Interlayer binding energy of sheets that contain selenium: selection of a candidate

Among 8 sheets that contain selenium, one with an interlayer binding energy of 0.2814 J/m² within 0.0060 J/m² is sought. Each candidate is calculated separately using PBE+D3(BJ) in the unnamed code. From earlier calculations, the layer spacing of each candidate is known. The values are given in the following table.

\begin{tabular}{lrr}
\hline
candidate & form & layer spacing (Å) \\
\hline
GaSe & turned 180°, Se over Ga & 7.9863 \\
HfSe2 & turned 180°, Se over Se & 6.6957 \\
InSe & turned 180°, Se over a hollow & 8.2543 \\
GeSeS & turned 180°, Se over Se & 5.7867 \\
GaInSe2 & turned 180°, Se over Se & 8.8516 \\
BiSbSe3 & parallel, Se over Se & 10.4592 \\
ZnSnSe2 & parallel, Se over Se & 8.5264 \\
WSeS & parallel, S over W & 6.2074 \\
\hline
\end{tabular}

Earlier results for sheets that contain selenium show that those with a larger layer spacing mostly have a lower interlayer binding energy. This was used to guide the choice. For the first candidate, GeSeS, the result is 0.3546 J/m². Since the value is too high, the next candidate should have a larger layer spacing. HfSe2 (6.6957 Å) is chosen and gives 0.2776 J/m². The result matches the target of 0.2814 J/m², so this is the crystal sought. The search took two runs.